**Finding the share of Zn replaced by Ga that gives ZnN (zinc blende) a target density**

Using the unnamed code with HSE06, we search for the share of Zn replaced by Ga at which ZnN (zinc blende) has a density of 5.570 g/cm³, to within 0.030 g/cm³. Runs can be done at 0, 25, 50, 75 and 100 %, but not at any setting in between or beyond.

The search begins at 50 %, with a result of 5.796 g/cm³. We are above the target, and with only one run we cannot say which way to go. Trying 0 % gives 5.583 g/cm³. This lies within the tolerance, and we stop here after two runs.